### Biaxial strain in the (0001) plane and the volume per atom of Ga2SiTe (P3m1): locating a target value

We want the volume per atom of Ga2SiTe (P3m1) to be 25.94 Å³, within 0.07 Å³. The question is which biaxial strain in the (0001) plane gives this. Calculations with r2SCAN+rVV10 in VASP answer it. The runs can be done at -1, 0, +1 and +2 %. No other settings are possible.

The first run is at 0 %. It gives 25.48 Å³.

The value so far is too low. We know that stretching a crystal usually gives it more volume. So the next setting is +1 %, on the side this points to. It gives 25.91 Å³. At +1 % we get 25.91 Å³. This is close enough to 25.94 Å³. In total we made two runs.